The biaxial strain in the (001) plane is varied for CaF2 (rutile). The aim is a minimum optical phonon frequency of 68.9 cm⁻¹, with a tolerance of 1.0 cm⁻¹. Quantum ESPRESSO computes each run with PBE. The available settings are 0, +1.2, +2.4 and +3.6 %. No others can be used.

At 0 %, the first run yields 58.6 cm⁻¹.

An extreme setting was tried first. The value there is too low. Only one direction is left open. Setting +1.2 % is run next. It yields 69.4 cm⁻¹.

This is within the tolerance. The search ends.

For exactly 68.9 cm⁻¹, interpolation gives a setting of about +1.14 %.